Our question concerns Zr2HfTi2N5 (R3m): for which biaxial strain in the (0001) plane is its volume per atom equal to 10.633 Å³, within a tolerance of 0.020 Å³? We answer it by calculation, using VASP 6.6.1 with PBEsol. In the present case, a calculation can be run at -1.5, -0.75, 0, +0.75 and +1.5 % only.

Our starting point is 0 %, which gives 10.737 Å³. The value so far is too high. We know that stretching a crystal usually gives it more volume, so the next setting to try is -1.5 %. It gives 10.540 Å³. If we draw a straight line through the last two runs, it meets the target at roughly -0.79 %. We therefore take the nearest available setting, -0.75 %, and obtain 10.639 Å³. Since this value is close enough to the target of 10.633 Å³, the search is complete. It took three runs.